Finding the biaxial strain in the (010) plane that gives CsCu2I3 (Cmcm) the wanted volume per atom

Question: which biaxial strain in the (010) plane brings the volume per atom of CsCu2I3 (Cmcm) to 37.06 Å³, within 0.03 Å³? We use r2SCAN calculations in VASP to find out. You can run the calculation at 0, +0.75, +1.5 and +2.25 %, but at no other setting.

At 0 %, the first run gives 36.53 Å³.

So far the result is too low. We use a known fact here: stretching a crystal usually gives it more volume. This points to +0.75 %, which gives 36.63 Å³.

The step helped, but not enough. The next run is further on, at +2.25 %. It gives 37.06 Å³.

That meets the target of 37.06 Å³. No more runs are needed.